A target band gap and where to find it among crystals of space group I422

Here 8 crystals of space group I422 are checked one at a time for a band gap of 1.4 eV, to within 0.1 eV, using HSE06@PBE in GPAW. All structures had been relaxed with PBEsol before these calculations. The mean atomic mass of every candidate is already known and listed below.

| candidate | mean atomic mass (u) |
|---|---|
| BaAl2Te4 | 100.2 |
| CsKH2F4 | 31.3 |
| Al2PbTe4 | 110.2 |
| SrAl2Te4 | 93.1 |
| SrCaO4 | 31.9 |
| NaAgB2S4 | 35.1 |
| NaAgB2Se4 | 58.5 |
| NaGa2TlTe4 | 109.7 |

Among crystals of space group I422, a higher mean atomic mass has mostly gone with a smaller band gap in earlier results. That guides the choice here.

For CsKH2F4, the first candidate, the calculation gives 8.6 eV. The last result sits above the target. Next comes Al2PbTe4, with its higher mean atomic mass of 110.2 u, and it gives 1.4 eV. This is the crystal we were looking for, so the search stops here.